## Finding a crystal with a given band gap among crystals of space group R3

The question here is which of 16 crystals of space group R3 has a band gap of 4.19 eV, within 0.10 eV. The band gap is calculated with r2SCAN in the unnamed code, one candidate at a time. Earlier calculations provide the formation energy for all candidates. They are collected here.

```
candidate,formation energy (eV/atom)
MgZnGeSnO6,-2.025
La4Y2O9,-3.710
ZnIn2SnO6,-1.772
YScGa2O6,-2.880
Lu3ScAl2Ga2O12,-3.227
Gd3GaO6,-3.205
Si11Sn,0.058
Sc3InO6,-3.323
MgZnSn2O6,-2.016
Li2TaNbSe6,-0.922
YGa3O6,-2.463
TiZn2PbO6,-1.902
YAlIn2O6,-2.641
ZnCdGe2O6,-1.681
YAlGaInO6,-2.730
ScAlGaBiO6,-2.540
```

The choice is guided by what earlier results show for crystals of space group R3: where the formation energy is higher, the band gap is mostly smaller. For the first candidate, Si11Sn, the band gap comes out as 0.57 eV. Since the value falls short of the target, ScAlGaBiO6 was taken next because of its lower formation energy of -2.540 eV/atom. The result is 3.48 eV. The last two results, joined by a straight line, suggest a formation energy of about -3.174 eV/atom. Among those left, Gd3GaO6 (-3.205 eV/atom) is closest. The result is 4.26 eV. The search therefore ends with this crystal.